At which biaxial strain in the (0001) plane does the in-plane stress of PBr3 (P6_3) reach 0.043 GPa, within 0.010 GPa? I answer this question with r2SCAN+D3(BJ) calculations in VASP 6.6.1. The settings at which I am able to carry out runs are -1, -0.5, +0.5 and +1 %.

The first run, at −1 %, gives −0.109 GPa. My result is too low at this point. Since more stretching needs more tensile stress, the next setting should be +0.5 %. It gives 0.043 GPa. That meets the tolerance, and the search is complete.